Using PET-OMAD-S in UPET, we calculate the longitudinal speed of sound of 13 crystals that contain phosphorus one by one until one reaches 3.060 km/s within 0.090 km/s.

For each candidate, the volume per atom from earlier calculations is listed below.

| candidate | structure | volume per atom (Å³) |
|---|---|---|
| Cd2SiGeAsP3 | P1 | 22.2 |
| GaBiSbP | Pmm2 | 27.0 |
| Li2CuPS4 | I-4 | 18.2 |
| AlIn5As3P3 | Pm | 25.9 |
| Sn3P4 | P6_3/m | 28.6 |
| AlIn4BP6 | P3m1 | 22.2 |
| Nb2Cd3SbP3 | R3m | 22.8 |
| Al2AsP | P2_1/m | 22.4 |
| GaIn5As2P4 | P1 | 25.3 |
| LiYInP2 | Pmmm | 18.6 |
| Al8In2Sb5P5 | Cm | 25.2 |
| Al5As2PN2 | R3m | 16.9 |
| ZnIn4P4S | R3m | 24.3 |

Among crystals that contain phosphorus, a larger volume per atom has mostly gone with a lower longitudinal speed of sound in earlier results, and the choice follows this.

Starting with ZnIn4P4S, we obtain a longitudinal speed of sound of 4.753 km/s. The result is above the target, so the next candidate has a larger volume per atom. GaBiSbP, at 27.0 Å³, gives 3.011 km/s. With the target, 3.060 km/s, met, this is the crystal sought. The search ends after two runs.